Which thickness of a film with (110) faces gives AlAs (zinc blende) a mean nearest-neighbour distance of 2.465 Å, within 0.002 Å? Each run is a PBE calculation in GPAW. Calculations can be done at 4.1, 10.1, 16.2 and 22.3 Å only.

Initial setting 4.1 Å gives 2.416 Å. First run at an extreme setting: the value is too low. All remaining settings lie on one side of it. Next is 10.1 Å, with a result of 2.465 Å. This is within the tolerance, so the search ends.